A search for transverse speed of sound among crystals of space group Pm

The aim is to find, among 10 crystals of space group Pm, one with a transverse speed of sound of 1.9 km/s, give or take 0.1 km/s. Candidates are calculated one by one with GFN1-xTB in tblite 0.8.0.

Earlier calculations already give the volume per atom of each candidate:

```
candidate,volume per atom (Å³)
AlGa3In2P6,23.25
Al3GaP4,21.68
SiGe4Sn2Pb,27.74
HfSi5N8,12.03
AlGa2As3,23.17
Al4GaInB2P8,19.58
Ge8Sn3C,22.89
AlGaIn2P4,23.88
Al8As5P3,21.51
AlGa2BiP4,22.92
```

Among crystals of space group Pm, a larger volume per atom has mostly gone with a lower transverse speed of sound in earlier results. That is used here to pick candidates.

We start with HfSi5N8. Its transverse speed of sound comes out at 3.6 km/s.

That is too high, so a crystal with a larger volume per atom is next: Ge8Sn3C, whose volume per atom is 22.89 Å³. It gives 1.9 km/s.

This crystal meets the target, so the search is done.